## Choosing the biaxial strain in the (010) plane for a target strain normal to the plane in LuYTa2O8 (P2)

Our goal here: a strain normal to the plane of -1.332 % for LuYTa2O8 (P2), within 0.300 %, by choosing the right biaxial strain in the (010) plane. All runs are done with MACE-MPA-0+D3(BJ) in MACE 0.3.16. You can pick from -2.4, -1.2, +1.2 and +2.4 %, and no other settings are possible for the runs.

At -2.4 %, our first calculation gives 3.091 %. We know that a crystal that is stretched in a plane usually gets thinner across it. With the current value too high, that points towards -1.2 %, and the run there gives 1.449 %. A linear estimate from the last two runs points to about +0.8 %. We take +1.2 %, the closest available setting, and get -1.457 %. That falls within the tolerance, so the search is finished.